This brief seeks the pressure that brings the density of Y2Al3BN6 (Cm) to 4.076 g/cm³ within 0.010 g/cm³, using PBE in the unnamed plane-wave code. No settings other than 0, 1.5, 3, 4.5 and 6 GPa are available for calculation.

The first run, at 0 GPa, gives 3.933 g/cm³. So far the value is too low. It is known that pressure raises the density. Accordingly, 1.5 GPa is tried next and gives 3.986 g/cm³. Drawing a straight line through the last two results gives about 4.0 GPa, so the next run is at 4.5 GPa, the nearest setting. It gives 4.081 g/cm³. The search ends at 4.5 GPa: 4.081 g/cm³, within tolerance, after three runs.